### Choosing the biaxial strain in the (001) plane that gives Zr3GeO8 (I-42m) a wanted minimum direct gap

For Zr3GeO8 (I-42m), where does the minimum direct gap hit 3.90 eV, to within 0.02 eV, as we vary the biaxial strain in the (001) plane? We find out with LDA in CP2K 2026.2. Now, runs can be done at 0, +0.8, +1.6 and +2.4 %, but not at any other setting.

First we try 0 %. That gives 4.23 eV. The first run lay at the limit of the available settings, and its value is too high. Of the settings left, +0.8 % is taken next. The result is 4.14 eV. The linear estimate from the last two runs is about +2.93 %. We take +2.4 %, as close as we can get, which gives 3.89 eV. That is close enough, and with three runs made the search is finished.